# Determination of the pressure at which Cd5TeSe2S2 (I-4m2) attains a specified mean nearest-neighbour distance

Calculations with PBEsol, carried out in Quantum ESPRESSO 7.5, were used to determine the pressure at which the mean nearest-neighbour distance of Cd5TeSe2S2 (I-4m2) equals 2.585 Å within 0.002 Å. The search is restricted to the computed settings, namely 0, 0.5, 1 and 2 GPa.

The first run, at 0 GPa, gives 2.600 Å.
As pressure usually brings the atoms closer together, and the value obtained so far was too high, the search continued with 0.5 GPa. The result was 2.592 Å.
From the last two points, a linear estimate puts the target at roughly 0.94 GPa. The nearest setting is 1 GPa, where the result is 2.584 Å.
This is within the tolerance, and the search ends here.

The runs described above are listed in the table below in the order in which they were carried out.

| pressure (GPa) | mean nearest-neighbour distance (Å) |
|---|---|
| 0 | 2.600 |
| 0.5 | 2.592 |
| 1 | 2.584 |